Search over the biaxial strain in the (0001) plane for a target density of BN (wurtzite)

I wanted to know at which biaxial strain in the (0001) plane the density of BN (wurtzite) would come to 3.451 g/cm³, within 0.020 g/cm³. This was worked out with PBE calculations in VASP 6.6.1. The only settings at which runs could be carried out were -3, -1.5, 0, +1.5 and +3 %.

The first run, at -1.5 %, gave 3.549 g/cm³.

At this point the value was too high. From physics, stretching a crystal usually lowers its density. Following this, +1.5 % was run next and gave 3.354 g/cm³.

The last two runs, joined by a straight line, pointed to about 0.0 %. Since the nearest available setting was 0 %, the run was made there. It gave 3.450 g/cm³.

Since this lay within the tolerance, no further runs were needed, and three runs had been made in total.

For reference, the runs from this section were collected in the following table in the order they were made.

| strain (%) | density (g/cm³) |
|---|---|
| -1.5 | 3.549 |
| 1.5 | 3.354 |
| 0 | 3.450 |